# Which of the crystals that contain scandium has the wanted static permittivity

The aim is to find, among 12 crystals that contain scandium, one whose static permittivity is 39.4 within 1.0. Candidates are done one at a time, with LDA in VASP. The table below gives the band gap of each candidate, taken from earlier calculations.

```
candidate    structure  band gap (eV)
ScGaN2            R-3m            1.3
LaScO3            P3m1            3.5
ScTaO4           I-4m2            2.6
ScInN2            R-3m            1.8
LaScAlBiO6          R3            2.9
YScGaN3           P3m1            0.7
ScInO3             R3c            3.0
ScHF2           P4/mmm            2.7
Sc2AlInN4         P2/m            1.3
ScAlO3             R32            4.3
ScAlCu2O4        P-3m1            2.1
Ba2ScGaO4F2     I4/mmm            3.5
```

Earlier results on crystals that contain scandium give a trend. Where the band gap is larger, the static permittivity is mostly lower. The choice of candidate follows it. The search starts with YScGaN3, whose static permittivity is 48.0. That is too high. The next candidate has a larger band gap. It is Sc2AlInN4, at 1.3 eV, and it gives 47.8. The value is too high. So the next pick is ScInN2 (R-3m), whose band gap is larger, at 1.8 eV. It gives 40.6. By a straight line through the last two results, the target lies near a band gap of 1.9 eV. ScAlCu2O4 comes closest among the rest (2.1 eV) and gives 11.2. Nothing was found in four runs. By the search rule and the results so far, the band gap of the wanted crystal lies between 1.8 eV and 2.1 eV. No candidate left to try falls there. The closest was ScInN2 (R-3m)'s, 40.6.